One candidate at a time, PET-MAD-S 1.6 calculations in UPET give the substitution energy of 11 antimony-doped crystals that contain silicon, with the aim of reaching 2.030 eV within 0.100 eV. Earlier calculations provide the change in volume per atom for every candidate, as listed in the table.

| candidate | crystal structure | defect | change in volume (%) |
|---|---|---|---|
| SiSn2Pb | P2_1/m | Sb-doped, cell of 32 atoms | -0.2 |
| Si | diamond | Sb-doped, cell of 54 atoms | 1.0 |
| FeSi | CsCl type | Sb-doped, cell of 32 atoms | 3.4 |
| RhSi | P2_13 | Sb-doped, cell of 32 atoms | 2.6 |
| W2Si3Ge | P2/m | Sb-doped, cell of 24 atoms | 2.4 |
| Si8Ge3C5 | P-4 | Sb-doped, cell of 32 atoms | 1.7 |
| SiGe2Sn | R3m | Sb-doped, cell of 28 atoms | 0.4 |
| SiGe2C3 | Cm | Sb-doped, cell of 36 atoms | 1.8 |
| ZnSiP2 | I-42d | Sb-doped, cell of 32 atoms | 2.1 |
| CaSi | Cmcm | Sb-doped, cell of 32 atoms | 1.4 |
| Si4SnC5 | P3m1 | Sb-doped, cell of 40 atoms | 2.1 |

Earlier results for antimony-doped crystals that contain silicon show that those with a larger change in volume per atom mostly have a higher substitution energy. This guides the choice of the next candidate.

The search starts with Sb-doped CaSi, which gives a substitution energy of -0.446 eV.

This is below the target, and Sb-doped FeSi is chosen next for its larger change in volume per atom of 3.4 %. It yields 3.651 eV.

A straight line through the last two results puts the target at a change in volume per atom of about 2.6 %. Of the candidates left, Sb-doped RhSi comes nearest (2.6 %), and it gives 2.100 eV.

This crystal is the one that was looked for, and the search ends after three runs.